# Tuning the minimum direct gap of Cs2Ge2Br3Cl3 (P-4m2) by pressure

For Cs2Ge2Br3Cl3 (P-4m2), we want the pressure at which its minimum direct gap equals 1.00 eV within 0.02 eV. Runs with HSE06 in VASP settle this. The geometries were not relaxed in this step, but earlier with PBE. Only the settings 0, 0.5, 1, 1.5 and 2 GPa were available for the calculations.

We start at 0 GPa, which gives 1.38 eV. Because the starting setting was already at the edge of the range, a result that is too high leaves the search with only one direction to move in. Trying 1 GPa next gives 1.18 eV. Going by a straight line through the last two runs, the target lies at about 1.90 GPa. So the next run is at 2 GPa, the nearest possible setting, which gives 0.99 eV. That is close enough to the target of 1.00 eV, and the search stops after three runs.

For reference, every run from this section is collected in the following table, in the order it was carried out.

```
pressure (GPa)	minimum direct gap (eV)
0	1.38
1	1.18
2	0.99
```